Among 9 films that contain calcium, the one with a surface energy of 0.62 J/m² is to be found, to within 0.04 J/m². The candidates are calculated one at a time in UPET with PET-OMat-S. Before the search is started, the known values of mean nearest-neighbour distance for the candidates are listed, taken from earlier calculations.

| candidate | crystal structure | film | mean nearest-neighbour distance (Å) |
|---|---|---|---|
| Ba2Ca5(100) | C2/m | 13.1 Å | 3.89 |
| CaIn(100) | I4/mmm | 7.3 Å | 3.18 |
| CaSi2(11-20) | R-3m | 7.8 Å | 2.56 |
| CaNi2Si(10-10) | P6_3/mmc | 6.8 Å | 2.44 |
| CaCoNiAs2(100) | I-4m2 | 6.0 Å | 2.42 |
| CaB6(110) | Pm-3m | 14.7 Å | 1.86 |
| CaAs(10-10) | P-62m | 11.3 Å | 2.80 |
| CaFe2As2(100) | I4/mmm | 7.9 Å | 2.45 |
| Ca2InN(001) | Cmcm | 10.0 Å | 2.53 |

Earlier results for films that contain calcium show that those with a larger mean nearest-neighbour distance mostly have a lower surface energy. This is used to guide the choice of the next candidate. A value of 2.79 J/m² is obtained for CaB6(110), the first candidate. This result is too high, so a crystal with a larger mean nearest-neighbour distance is chosen next: Ba2Ca5(100), whose mean nearest-neighbour distance is 3.89 Å. It gives 0.33 J/m². This result is too low, so a crystal with a smaller mean nearest-neighbour distance is chosen next: CaIn(100), whose mean nearest-neighbour distance is 3.18 Å. It gives 0.78 J/m². Here a search is seen to end without a result. The guiding rule and the values obtained so far suggest that the wanted mean nearest-neighbour distance lies between 3.18 Å and 3.89 Å. However, no remaining candidate has a mean nearest-neighbour distance in this window, so no further run is made. The closest value, 0.78 J/m², belongs to CaIn(100).